# Screening crystals of space group P6_3/mmc for a chosen value of the Debye temperature

To find which of 10 crystals of space group P6_3/mmc reaches a Debye temperature of 189 K within 10 K, the candidates are calculated one by one with SevenNet-l3i5 in SevenNet.

The table below lists the mean nearest-neighbour distance of each candidate, taken from earlier calculations.

\begin{tabular}{lr}
\hline
candidate & mean nearest-neighbour distance (Å) \\
\hline
Ti3InN2 & 2.245 \\
Ti3GaN2 & 2.204 \\
ScZn4InO7 & 2.010 \\
YGaPt2 & 2.732 \\
CoIrSi & 2.425 \\
Li2S & 2.487 \\
Ti3AlN2 & 2.212 \\
Ni3Pd & 2.524 \\
CdNi2Si & 2.419 \\
NaCuAs & 2.643 \\
\hline
\end{tabular}

As earlier results for crystals of space group P6_3/mmc show, those with a larger mean nearest-neighbour distance tend to have a lower Debye temperature, which serves as a guide in choosing candidates.

First, Ti3AlN2 is calculated, giving a Debye temperature of 669 K. Next comes YGaPt2, chosen for its larger mean nearest-neighbour distance of 2.732 Å because the last result was too high, and it yields 196 K. With this result inside the tolerance, the search among crystals ends after two runs.